I ran r2SCAN in VASP to find the strain along [010] under uniaxial stress at which MgSiAs2O8 (Amm2) reaches a band gap of 2.882 eV. The tolerance was 0.009 eV. Any run would have to use one of -2, -1, 0, +1 and +2 %.

Starting at -2 %, I got 2.974 eV. My first run sat at the very end of the available settings. Its value came out too high. So the search can only move in one direction. I ran -1 % next. The result is 2.932 eV. From the last two runs, a linear estimate gives about +0.2 %. The closest available choice is 0 %. The result there is 2.887 eV. This is close enough to 2.882 eV. The search ends after three runs.

I have put every run in the table below, in order.

```
strain (%)  band gap (eV)
-2                  2.974
-1                  2.932
0                   2.887
```